Which of 14 crystals that contain silicon has a maximum zone-centre phonon frequency without LO shift of 569.6 cm⁻¹, within 10.0 cm⁻¹? The maximum zone-centre phonon frequency without LO shift is calculated for one candidate at a time with PBEsol in the unnamed plane-wave code. Earlier calculations give the volume per atom of each candidate, as listed below.

<table>
<tr><th>candidate</th><th>volume per atom (Å³)</th></tr>
<tr><td>Si3Ge6SnPb2 (P31m)</td><td>25.57</td></tr>
<tr><td>ZrTiSi (P4/nmm)</td><td>17.14</td></tr>
<tr><td>TiSiN (I-4m2)</td><td>11.05</td></tr>
<tr><td>Si3Ge5 (P3m1)</td><td>21.62</td></tr>
<tr><td>Si3Sn (R3m)</td><td>23.32</td></tr>
<tr><td>Ti2VMoSi4 (Pmm2)</td><td>14.09</td></tr>
<tr><td>Zr2SiN3 (P-3m1)</td><td>10.42</td></tr>
<tr><td>HfIrSi (P-62m)</td><td>15.45</td></tr>
<tr><td>CdCuAgSiS4 (I-4)</td><td>20.00</td></tr>
<tr><td>TaSiN2 (P3m1)</td><td>10.86</td></tr>
<tr><td>Mo2SiC (Pmm2)</td><td>12.61</td></tr>
<tr><td>BeAl2SiP4 (I-42m)</td><td>18.47</td></tr>
<tr><td>Si2GeC (P3m1)</td><td>15.07</td></tr>
<tr><td>HfTi2WSi4 (Pmm2)</td><td>15.29</td></tr>
</table>

For crystals that contain silicon, earlier results give a useful rule: when the volume per atom is larger, the maximum zone-centre phonon frequency without LO shift is mostly lower. The choice below follows this rule.

Candidate 1 is TaSiN2, with a calculated maximum zone-centre phonon frequency without LO shift of 940.5 cm⁻¹. To lower the result, we choose a larger volume per atom. The candidate Si3Ge5 (21.62 Å³) gives 472.7 cm⁻¹. Linear estimate: a volume per atom of about 19.39 Å³. Nearest candidate left: CdCuAgSiS4, with 20.00 Å³. Result: 492.1 cm⁻¹. Linear estimate from the last two results: volume per atom about 13.53 Å³. The nearest remaining candidate, Ti2VMoSi4 at 14.09 Å³, gives 435.5 cm⁻¹. Against the expected tendency, Ti2VMoSi4 moved the result away from the target. The volume per atom alone does not determine the outcome. The search goes on. To raise the result, we choose a smaller volume per atom. The candidate TiSiN (11.05 Å³) gives 701.0 cm⁻¹. From the last two results, a straight line points to a volume per atom near 12.55 Å³. Mo2SiC is nearest among those left, with 12.61 Å³, and gives 566.5 cm⁻¹. The value is within the tolerance. This crystal is therefore the one sought, and the search ends after six runs.